## Screening crystals of three elements by band gap

The target is a band gap of 1.806 eV, with a tolerance of 0.070 eV. There are 16 crystals of three elements to choose from. Each band gap comes from a PBEsol+D3(BJ) calculation in Quantum ESPRESSO. The input structures had been relaxed with PBE. The table below gives the known mean atomic mass of every candidate.

| candidate | structure | mean atomic mass (u) |
|---|---|---|
| AlGa2Sb3 | Imm2 | 89 |
| Ga2AsP | Cm | 61 |
| LiGaC | P6_3/mmc | 30 |
| Al2CdSe4 | spinel | 69 |
| Al5AsP4 | R3m | 33 |
| Ca3PCl3 | Pm-3m | 37 |
| Ga2PN | P-4m2 | 46 |
| AlIn2As3 | I-4m2 | 80 |
| Ga5AsP4 | I-4m2 | 55 |
| MgZnO2 | Pmn2_1 | 30 |
| SiSnC2 | P3m1 | 43 |
| LiAgS | half-Heusler | 49 |
| LiAg2Sn | Heusler | 85 |
| Si3GeO8 | Cmmm | 24 |
| Zn3CdSe4 | P-43m | 78 |
| ZnCd2S3 | Imm2 | 64 |

Among crystals of three elements, a higher mean atomic mass usually goes with a smaller band gap. The search uses this to pick the next candidate.

The first crystal tried is AlIn2As3, with a band gap of 0.000 eV. The value falls short of the target. The search moves to a lower mean atomic mass. Ca3PCl3 has 37 u and gives 1.770 eV. The search is complete after two runs. This crystal meets the target.